**Matching a mean nearest-neighbour distance within crystals of space group P6_3/mmc**

We search 10 crystals of space group P6_3/mmc for a mean nearest-neighbour distance of 3.7368 Å within 0.0500 Å, running MACE-MPA-0 in MACE 0.3.16 for one candidate after another.

Known values of the mean atomic mass for the candidates:

```
candidate  mean atomic mass (u)
ScHf3                       145
TiMoN2                       43
YGaO3                        41
InCoO3                       44
Na2InSn                      70
TiZn2                        60
Re                          186
RbMgBO3                      28
Rb3Sb                        95
NbC                          52
```

Earlier results for crystals of space group P6_3/mmc show that those with a higher mean atomic mass mostly have a larger mean nearest-neighbour distance. This guides the choice of the next candidate.

1. First, Na2InSn is calculated, giving a mean nearest-neighbour distance of 3.1372 Å.
2. The result is below the target. We move to a higher mean atomic mass and try Rb3Sb (95 u), which gives 3.7384 Å.

The search therefore ends here, with this crystal as the one sought.